Question: at which strain along [001] under uniaxial stress does the volume per atom of YC2 (I4/mmm) reach 13.67 Å³, within 0.02 Å³? The answer is obtained from PET-OMat-S calculations in UPET. Calculations are available only at -3, -2, -1 and 0 %.

The search begins at 0 % with a result of 13.96 Å³. It is known that stretching a crystal usually gives it more volume. As the value so far is too high, the search continued with -1 %. The result was 13.86 Å³. The straight line through the previous two results meets the target at roughly -2.9 %, so the next run is at -3 %, the closest setting available. It gives 13.63 Å³. Since the results at -3 % and -1 % bracket the target, -2 % is tried next and gives 13.75 Å³. No available setting reaches 13.67 Å³ within the tolerance. The two results that enclose it come from the neighbouring settings -3 % and -2 %. -3 % is the closer one, with 13.63 Å³. Linear interpolation places the target at about -2.7 %.